**The volume per atom across crystals that contain nickel and the search for a chosen value**

Among 8 crystals that contain nickel, the search is for a crystal with a volume per atom of 10.7 Å³, within 0.1 Å³, and the candidates are taken one by one and calculated with PBE using VASP.

The mean atomic mass of each candidate is already known and is listed in the table below.

```
candidate            mean atomic mass (u)
NiRu (P4/mmm)                          80
BaInNi2Ge (I4mm)                       88
GaNi3 (Cu3Au type)                     61
Al2NiAgRu (I4mm)                       64
ScNi6AsP3 (P-6m2)                      51
Ti2InNi2 (P4_2/mnm)                    66
V2NiB (I-4)                            43
NiW2P3 (C2/m)                          87
```

Previous results for crystals that contain nickel suggest a common trend: where the mean atomic mass is higher, the volume per atom is mostly larger as well, and the search draws on this.

1. The first candidate is NiW2P3, and its volume per atom is calculated to be 14.2 Å³.
2. The result lies above the target, so the next candidate should have a lower mean atomic mass. This is Ti2InNi2, whose mean atomic mass is 66 u, and it yields 15.0 Å³.
3. Contrary to what the rule of thumb suggests, the value for Ti2InNi2 lies further from the target, and the mean atomic mass clearly does not account for everything. The search proceeds nonetheless. With the value too high, the next choice is V2NiB, which has a lower mean atomic mass of 43 u and gives 10.7 Å³.

The search therefore ends with this crystal, which matches the target of 10.7 Å³ after three runs.